**Finding the biaxial strain in the (11-20) plane at which BaCd2P2 (P-3m1) reaches a target band gap**

The aim was to find the biaxial strain in the (11-20) plane that brings the band gap of BaCd2P2 (P-3m1) to 0.429 eV, within a tolerance of 0.005 eV, on the basis of WC calculations carried out in PySCF. The geometries were taken from earlier relaxations performed with PBE. Runs can be carried out only at -0.5, 0, +0.5 and +1 %, with no intermediate settings.

Starting at 0 %, we obtain 0.518 eV. As the value exceeds the target and one run alone gives no indication of direction, we tried +1 % next and obtained 0.427 eV. The result lies close enough to 0.429 eV to fall within the tolerance, and no further runs are needed. An exact value of 0.429 eV would correspond, by interpolation, to about +0.978 %.